The question is which of 11 crystals of space group F-43m that contain oxygen has a minimum direct gap within 0.100 eV of 3.101 eV. r2SCAN calculations in GPAW 26.7.0 are done for one candidate at a time.

From earlier calculations, the mean nearest-neighbour distance of each candidate is known. The values are given in the following table.

```
candidate   mean nearest-neighbour distance (Å)
KBaTiNbO6                                2.1624
BaCaMgTeO6                               2.1086
BaSrZrTiO6                               2.1671
ZrSiO4                                   1.6809
SrCaZrTiO6                               2.1342
SiGeO4                                   1.6306
TiSnO4                                   1.8204
BaSrZrPbO6                               2.2582
BaSrZrHfO6                               2.2515
NaClO4                                   1.7223
SrCaZrHfO6                               2.2249
```

The choice was guided by earlier results for crystals of space group F-43m that contain oxygen, in which a larger mean nearest-neighbour distance mostly comes with a smaller minimum direct gap.

BaSrZrHfO6 is calculated first. Its minimum direct gap is 3.998 eV.

Because the result is too high, BaSrZrPbO6 is calculated next, as its mean nearest-neighbour distance of 2.2582 Å is larger. It gives 3.111 eV.

This is the crystal being searched for, and the search ends after two runs.